For SnSb2Te4 (single layer), the question is which biaxial strain in its plane gives a maximum zone-centre phonon frequency without LO shift of 167.33 cm⁻¹, to within 0.70 cm⁻¹. It is answered with PET-OMAD-S calculations in UPET 0.3.1. Only the following settings can be calculated: -1.2, 0, +1.2 and +2.4 %.

At 0 %, the first result is 162.33 cm⁻¹. This is too low, and one run does not show which way to move, so a second run is made at -1.2 %. It gives 167.48 cm⁻¹. This is within the tolerance, so the search ends.